# Search among crystals that contain gallium for a given volume per atom

This search covers 15 crystals that contain gallium. The target volume per atom is 20.804 Å³, within 0.700 Å³. Candidates are calculated one after the other with PBEsol+D3(BJ) in GPAW 26.7.0. The table gives the known mean atomic mass of each candidate.

| candidate | mean atomic mass (u) |
|---|---|
| GaN (zinc blende) | 41.9 |
| GaInAs2 (P-4m2) | 83.6 |
| Li2Ga2TeS3 (C2) | 47.1 |
| GaInN2 (P-4m2) | 53.1 |
| GaInO3 (R-3) | 46.5 |
| AlGa2As2P (Imm2) | 57.9 |
| Ga3AsP2 (P-4m2) | 57.7 |
| GaInN2 (P3m1) | 53.1 |
| GaIn3N4 (P-43m) | 58.8 |
| GaN (rock salt) | 41.9 |
| GaSe (P-6m2) | 74.3 |
| GaAl3N4 (P-43m) | 25.8 |
| GaSb (wurtzite) | 95.7 |
| GaInP2 (P-4m2) | 61.6 |
| GaInSb2 (P-4m2) | 107.0 |

Guide for the search: in earlier results for crystals that contain gallium, the volume per atom is mostly larger where the mean atomic mass is higher.

GaN (zinc blende) is calculated first. The volume per atom is 11.680 Å³.

The result is too low. Next is a crystal with a higher mean atomic mass: GaSe, with 74.3 u. It gives 23.118 Å³.

A straight line through the last two results puts the target at a mean atomic mass of about 67.7 u. Closest among those left is GaInP2 (61.6 u), which gives 22.284 Å³.

The last result is too high, so the search moves to a lower mean atomic mass. Ga3AsP2 (57.7 u) gives 20.853 Å³.

This crystal meets the target. The search is complete.